## Adjusting biaxial strain in the (001) plane to reach a chosen density in MgZnF4 (P-42_1m)

For MgZnF4 (P-42_1m), the density depends on the biaxial strain in the (001) plane. Runs with PET-OMat-S in UPET 0.3.1 find the biaxial strain in the (001) plane that gives 3.84 g/cm³, within 0.01 g/cm³. Runs are possible only at 0, +1, +2 and +3 %.

At +3 %, the first run gives 3.74 g/cm³.
Result so far: too low. From physics, stretching a crystal usually lowers its density. The search therefore continues with +2 %, which gives 3.79 g/cm³.
From the last two runs, a straight line puts the target at about +1.0 %. At +1 %, the closest setting, the run gives 3.84 g/cm³.
The target 3.84 g/cm³ is met within the tolerance. The search ends here.

The table gives every run in sequence.

```
strain (%)  density (g/cm³)
3                      3.74
2                      3.79
1                      3.84
```